### Finding the biaxial strain in the (110) plane that gives CsAu (CsCl type) a chosen phonon-limited hole mobility at 300 K

At which biaxial strain in the (110) plane does the phonon-limited hole mobility at 300 K of CsAu (CsCl type) come to 419.3 cm²/(V s), within 20.0 cm²/(V s)? I answered this with calculations using PBEsol in Quantum ESPRESSO. For the mobility, the bands were fitted to HSE06 in VASP, and the electron–phonon couplings come from a GGA in Quantum ESPRESSO. Only -2.4, -1.2, 0, +1.2 and +2.4 % can be used as settings.

At 0 %, the first calculation yields 379.7 cm²/(V s).

The result falls short of the target, but from one run I cannot tell whether to increase or decrease the setting. A second run at -1.2 % gives 460.3 cm²/(V s).

Since the target of 419.3 cm²/(V s) lies between the results of the adjacent settings -1.2 % and 0 %, and neither is within the tolerance, the search stops here without a match. I take 0 % as the closest setting (379.7 cm²/(V s)). A linear estimate puts the target at about -0.6 %.